Target: a transverse speed of sound of 3.89 km/s, within 0.10 km/s, for one of 10 crystals that contain germanium. Calculations are done one at a time with HSE06 in VASP 6.6.1.

Candidates with their known mean atomic mass:

| candidate | structure | mean atomic mass (u) |
|---|---|---|
| CaGeO3 | cubic perovskite | 32 |
| Hf2SiGeO8 | I-4m2 | 49 |
| MgGeSbAs | I2_12_12_1 | 73 |
| ZrHfSiGeO8 | I-4m2 | 42 |
| NbCoGe | half-Heusler | 75 |
| Nb2Co2SiGe | P-4m2 | 67 |
| Ca2SiGeO6 | Fm-3m | 28 |
| Mg2Ge2SbAs2P | C2 | 62 |
| Nb4Co4Si3Ge | P-43m | 64 |
| Zr2SiGeO8 | I-4m2 | 34 |

Guide for the choice: in earlier results for crystals that contain germanium, a higher mean atomic mass mostly comes with a lower transverse speed of sound.

The first calculation, for ZrHfSiGeO8, gives 4.08 km/s. The result is above target. Next comes Hf2SiGeO8, whose mean atomic mass is higher at 49 u, and it gives 3.82 km/s. That matches. Search done after two runs.